The question addressed here was at which strain along [001] under uniaxial stress the minimum optical phonon frequency of SnSe (rock salt) would equal 15 cm⁻¹ to within 2 cm⁻¹. It was answered with LDA calculations in SIESTA. The grid of settings comprised -1.5, -0.75, +0.75 and +1.5 % only.

The search began at +0.75 %, where the value was 41 cm⁻¹. Since the value was above the target and one run gave no indication of direction, a second calculation was performed at −0.75 %, yielding 55 cm⁻¹. Since the previous step went the wrong way, a run at +1.5 %, on the opposite side, was carried out. It yielded 15 cm⁻¹. This agreed with the target of 15 cm⁻¹ within the tolerance, and no more runs were needed after three runs.